Among 12 crystals of space group R-3m, the one with a formation energy of -1.539 eV/atom, within 0.100 eV/atom, was sought by calculating one candidate after another with MACE-MPA-0 in MACE 0.3.16. The table below lists the mean nearest-neighbour distance of each candidate, as known from earlier calculations.

```
candidate,mean nearest-neighbour distance (Å)
Co3AgW2,2.5311
HfSn3Se8,2.7274
La4ZrHf3O14,2.1659
TiCrC2,2.0559
InFe2Co4Sb,2.5490
MgCd4O5,2.3202
Ba2In2HgO6,2.1503
TiSn3S8,2.5166
Zr2HfGe2O10,2.0966
TiNbO4,2.1418
HfSn3S8,2.5810
HfSn3Te8,2.9394
```

Among crystals of space group R-3m, a larger mean nearest-neighbour distance has mostly gone along with a higher formation energy in earlier results, which served as a guide in this search.

The search begins with HfSn3Se8, which gives a formation energy of -0.584 eV/atom. To bring the value down, the search moves to a smaller mean nearest-neighbour distance and takes TiSn3S8 (2.5166 Å), which gives -0.586 eV/atom. Since the result lies above the target, the next candidate has a smaller mean nearest-neighbour distance. It is MgCd4O5, at 2.3202 Å, and it gives -1.459 eV/atom. That matches -1.539 eV/atom within the tolerance, so this crystal is the one being looked for.